This search goes through 12 films with (110) faces until one reaches an ionisation energy of 4.83 eV within 0.10 eV. Calculations use revTPSS in VASP, one candidate at a time. Structure relaxation was done earlier, with PBE. The table lists the band gap of each candidate, taken from earlier calculations.

```
candidate       crystal structure                     film  band gap (eV)
TiPtSi(110)          half-Heusler                   10.4 Å           0.18
YSc2InN4(110)                   –  10 Å, In at the surface           0.40
LiNO2(110)                   Imm2                   13.9 Å           2.33
HfC(110)              zinc blende                   14.3 Å           0.24
SiGe(110)             zinc blende          7.9 Å, H-capped           1.25
PbSe(110)               rock salt                    4.4 Å           1.70
MgCO3(110)                   Pnma                    7.0 Å           4.09
BaSrCl2F2(110)               Imma                    6.5 Å           5.38
InP(110)              zinc blende                   12.6 Å           1.13
YSc2AlN4(110)                   –  10 Å, Al at the surface           0.44
YScInN3(110)                 I4mm                    9.5 Å           0.78
LiInTe2(110)                I-42d                   13.8 Å           1.80
```

Earlier results for films with (110) faces show that those with a larger band gap mostly have a higher ionisation energy. This guides the choice of the next candidate.

First, HfC(110) is calculated, giving an ionisation energy of 3.10 eV.

The result is below the target. We move to a larger band gap and try LiNO2(110) (2.33 eV), which gives 6.32 eV.

The last two results, on a straight line, reach the target at a band gap of about 1.36 eV. We take SiGe(110) (1.25 eV), the nearest remaining, and get 4.68 eV.

That is too low, so a crystal with a larger band gap comes next: PbSe(110), with a band gap of 1.70 eV. It gives 4.83 eV.

With this result, the sought crystal is found and the search is complete.